We seek, among 10 crystals that contain yttrium, a crystal whose formation energy is -1.7386 eV/atom to within 0.1000 eV/atom. Each candidate is calculated in turn using PBE in VASP.

Each candidate's mean atomic mass, known in advance, is given below.

```
candidate,structure,mean atomic mass (u)
Y3Cr6Si2,I-42m,57.7
YGa5Co,P4/mmm,70.9
SrYCuAgO5,P4mm,47.5
YAlIn2N4,Cm,50.2
YIn2Co9,P4/mbm,70.7
Y4ZrHf3O14,R-3m,54.8
Y2O3,Ia-3,45.2
LaY3Al8,I-42d,51.8
Y3VB7,Cmcm,35.8
LuY2N3,Immm,65.8
```

The choice is guided by a trend seen in earlier results for crystals that contain yttrium: a higher mean atomic mass mostly comes with a higher formation energy.

For LaY3Al8, the first candidate, the calculation gives -0.5190 eV/atom. The value exceeds the target, so the choice moves to a lower mean atomic mass. Y2O3 (45.2 u) gives -3.6144 eV/atom. A linear estimate based on the last two runs points to a mean atomic mass of about 49.2 u. YAlIn2N4, at 50.2 u, is the nearest remaining choice and gives -0.5873 eV/atom. Drawing a straight line through the last two points gives a target mean atomic mass of about 48.3 u. The candidate closest to this is SrYCuAgO5, with 47.5 u. It yields -1.6929 eV/atom. SrYCuAgO5 meets the target with -1.6929 eV/atom. The search took four runs.